The aim here is to find the pressure that gives ZnAl2SiO6 (P-3m1) a density of 4.083 g/cm³, within 0.008 g/cm³. All runs use MACE-MPA-0+D3(BJ), in MACE 0.3.16. Values can be obtained at 0, 1.5, 3 and 4.5 GPa, but not in between.

At 0 GPa, the first run gives 3.978 g/cm³. The next run uses 3 GPa and gives 4.079 g/cm³. This choice follows from the last result, which was too low, and from the fact that pressure raises the density. This lies close enough to the target of 4.083 g/cm³. The search stops after two runs.